The volume per atom of PbS (rock salt) depends on the biaxial strain in the (110) plane. Runs with PBEsol in Quantum ESPRESSO are used to find where it comes to 25.490 Å³, within 0.020 Å³. Runs can only be done at -0.5, 0, +0.5 and +1 %. Nothing in between is available.

Starting at 0 %, the calculation returns 25.641 Å³. The value so far is too high. Since stretching a crystal usually gives it more volume, the next run moves to -0.5 %, which gives 25.482 Å³. The target of 25.490 Å³ is met within the tolerance, and the search finishes after two runs.